## Finding a crystal with a set volume per atom among crystals of two elements

Out of 10 crystals of two elements, we wanted the one whose volume per atom is 18.1 Å³, give or take 2.0 Å³. Each candidate was calculated in turn with HSE06, using the unnamed code.

What we did know from the start is the mean atomic mass of each crystal:

\begin{tabular}{lrr}
\hline
candidate & structure & mean atomic mass (u) \\
\hline
NaH & rock salt & 12 \\
GeS2 & P4\_2/nmc & 46 \\
PbS & zinc blende & 120 \\
GaF & CsCl type & 44 \\
SnTe & CsCl type & 123 \\
BaTe & P6\_3/mmc & 132 \\
PbSe & rock salt & 143 \\
SiS2 & R-3m & 31 \\
Al2O3 & R3m & 20 \\
CsCl & zinc blende & 84 \\
\hline
\end{tabular}

The choice is guided by earlier results for crystals of two elements: in those, a higher mean atomic mass mostly came with a larger volume per atom.

The search begins with CsCl. Its volume per atom is 59.6 Å³. The result is above the target. I therefore moved to a crystal with a lower mean atomic mass, namely NaH (12 u), which gives 13.9 Å³. From a linear estimate based on the last two results, a mean atomic mass of about 19 u is needed. Among the remaining crystals Al2O3, at 20 u, is nearest to that. It gives 9.0 Å³. Against expectation, the result for Al2O3 is further from the target. The mean atomic mass is evidently not the whole story, so the search continues. Since the value falls short, the next candidate is GeS2, whose mean atomic mass of 46 u is higher. The result is 23.1 Å³. The last two results, joined by a straight line, reach the target at a mean atomic mass near 37 u. SiS2 is the nearest remaining candidate, at 31 u, and comes out at 18.4 Å³. This is close enough to the target of 18.1 Å³, so the search ends here, after five runs.